This experiment determines, with PET-MAD-S 1.6 in UPET 0.3.1, the biaxial strain in the (001) plane at which ZnSnAs2 (I-42d) has a mean nearest-neighbour distance within 0.001 Å of 2.495 Å. The available settings are limited to -1, -0.5, 0, +0.5 and +1 %, and each run uses one of these.

The first run is made at 0 % and gives 2.504 Å. The current result is too high. It is known that stretching a crystal usually moves its atoms apart, so the search moves to -0.5 %, where the value is 2.500 Å.

A straight line through the last two runs reaches the target at about -1.12 %. The nearest available setting is -1 %, which gives 2.495 Å. With this result inside the tolerance, the search is concluded.